I ask which of 9 crystals of space group Cm has a longitudinal speed of sound of 4.849 km/s, within 0.100 km/s, and calculate the longitudinal speed of sound one candidate at a time with PBEsol in the unnamed plane-wave code. The table gives the volume per atom of every candidate, as obtained in earlier calculations.

```
candidate	volume per atom (Å³)
Ti4Al3Si5	14.57
ZnCd3HgS5	23.61
NbIn2SbO8	14.23
GaCdCuS3	20.23
ZnCd3HgSe5	27.00
ZnCd3HgTe5	32.86
NiPt3W	14.17
Hg4Se3S	27.95
In4I2BrCl	32.07
```

Among crystals of space group Cm, a larger volume per atom has mostly gone with a lower longitudinal speed of sound in earlier results, and I rely on this to choose among the candidates.

A first calculation for NbIn2SbO8 yields 6.006 km/s.

Since the value is too high, the next candidate should have a larger volume per atom. I take GaCdCuS3 (20.23 Å³), which yields 4.882 km/s.

I therefore take this crystal as the one I was looking for, since its result meets the target within the tolerance. In total I made two runs.